Films that contain tin screened for a target ionisation energy

Which of 13 films that contain tin has an ionisation energy of 6.96 eV, within 0.20 eV? The ionisation energy is calculated for one candidate at a time, with HSE06 in VASP. Structural relaxation was carried out beforehand, with r2SCAN.

Earlier calculations give the band gap for each candidate, as shown below.

```
candidate,crystal structure,film,band gap (eV)
TiSnS4(110),Imma,7.5 Å,1.44
SnSiO4(110),C222_1,15.4 Å,4.41
KSnAs(10-10),P6_3mc,3.6 Å,1.14
Si2Ge3Sn(010),Imm2,"18.2 Å, H-capped",1.07
ThPdSn(110),half-Heusler,14.2 Å,0.34
Sn4PbTe4Se(100),I4/mmm,8.8 Å,0.86
SnPb2Te2Se(100),Imm2,8.9 Å,1.03
SnTe(110),rock salt,9.1 Å,0.97
GeSn4Te4Se(11-20),R3m,8.7 Å,1.06
SnPbTeSe(100),P4/nmm,6.6 Å,0.69
Li2SnF6(10-10),P-31m,8.7 Å,7.90
SnSe(001),rock salt,15.0 Å,0.37
Sn3N4(0001),P6_3/m,3.4 Å,2.28
```

Since earlier results for films that contain tin show that a larger band gap mostly comes with a higher ionisation energy, the candidates are chosen with this in mind.

The search opens with SnSe(001). Its ionisation energy is 4.11 eV.

The value is below the target, which points to a larger band gap. Accordingly, Sn3N4(0001) (band gap 2.28 eV) is calculated and gives 6.82 eV.

Since this is within the tolerance, this crystal is the one that was looked for.